# The minimum direct gap of crystals with the rock-salt structure: a search for a target value

Among 9 crystals with the rock-salt structure, we look for a minimum direct gap of 8.1 eV. Anything within 0.2 eV will do. The minimum direct gap comes from PBE0 calculations in PySCF 2.15.1, done for one candidate after another. All structures had already been relaxed with PBEsol. The calculations here used those structures. Each candidate's mean atomic mass is known in advance. The table gives it:

| candidate | mean atomic mass (u) |
|---|---|
| RbF | 52.23 |
| CaS | 36.07 |
| LiCl | 21.20 |
| KF | 29.05 |
| CsF | 75.95 |
| TlI | 165.64 |
| NaF | 20.99 |
| PbSe | 143.09 |
| CaSe | 59.52 |

Among crystals with the rock-salt structure, a higher mean atomic mass mostly goes with a smaller minimum direct gap. This guides our choice.

First up: TlI. We get a minimum direct gap of 3.0 eV. Since the value is too low, a crystal with a lower mean atomic mass is chosen next. This is CsF, with 75.95 u, and it gives 8.2 eV. So this is the crystal that matches the target of 8.1 eV. The search ends.